Calculations with r2SCAN in VASP 6.6.1 are used to find the share of Ti replaced by Hf at which the volume per atom of La2Ti2O7 (Fd-3m) comes to 14.134 Å³, within 0.060 Å³. The choice is limited to 0, 25, 50, 75 and 100 %, since these are the only settings at which runs can be made.

The result of the first run, at 50 %, is 13.489 Å³. The value is too low, but one run alone does not show the direction. A run at 0 % follows and gives 12.893 Å³. The value moved away from the target, so the search turns to 75 %, on the other side, which gives 13.791 Å³. The value moved toward the target without reaching it. Going further, to 100 %, gives 14.094 Å³. The result lies within the tolerance, and the search stops here.